# Choice of the share of Pt replaced by Au for a prescribed volume per atom of Pt (fcc)

For Pt (fcc), the share of Pt replaced by Au required for a volume per atom of 17.951 Å³ within 0.100 Å³ is located by successive EAM runs in LAMMPS. Calculations are available only at the following settings: 0, 37.5, 50, 75 and 100 %.

An initial run at 37.5 % gives 16.642 Å³. Since the value is too low and its dependence on the setting is unknown, a second point at 0 % is calculated: 15.710 Å³. From a straight line through the last two runs, the target lies at about 90 %. The run at 100 %, the closest available setting, gives 17.906 Å³. With this result inside the tolerance, the search concludes after three runs.